The question is at which share of Zn replaced by Mg the shear modulus of Zn6TeSe3S2 (Pm) reaches 25.2 GPa, within 0.4 GPa. Calculations with MACE-MPA-0 in MACE answer it. Each run must use one of the settings 0, 16.7, 50, 83.3 and 100 %.

A first calculation at 100 % yields 17.0 GPa. The first setting tried was the outermost one available. The value it produced was too low. Only one direction is left open. The next run uses 50 % and returns 19.1 GPa. The direction was right, the step too short. A run at 16.7 % goes further. The result is 21.9 GPa. The trend is right but incomplete. The run at 0 %, further along, gives 25.0 GPa. This value counts as a match for the target of 25.2 GPa. The search ends here.